Here we search for one setting. What biaxial strain in the (001) plane brings the band gap of Si2GeSn3N8 (C2) to 0.990 eV? We accept any result within 0.004 eV. The runs use GPAW with PBEsol. We can only run the calculation at a fixed set of settings. These are -1.5, -0.75, 0, +0.75 and +1.5 %.

The first run is at -1.5 %. It gives 1.076 eV. The first run sat at the edge of the available settings. Its result was too high, so every remaining candidate lies on one side. We try 0 % and get 1.058 eV. The last step went the right way, but not far enough. So we go further, to +1.5 %. It gives 0.988 eV. This is close enough to the target of 0.990 eV. We stop here. Between the runs, interpolation places exactly 0.990 eV near +1.457 %.